The question was at which pressure the volume per atom of La2AlFeO6 (P4/mmm) reached 10.6 Å³, within 0.1 Å³. We answered it with PET-OMat-S calculations in UPET. We could run the calculations at 0, 3, 6 and 12 GPa and at no other settings.

The first run was at 0 GPa. It gave 11.3 Å³. So far the result was too high. It is known that pressure lowers the volume per atom. That pointed to 3 GPa as the next setting. The run gave 11.1 Å³. A straight line through the last two runs reached the target at about 10.5 GPa. The nearest available setting was 12 GPa. It gave 10.6 Å³. This was within the tolerance. The search stopped.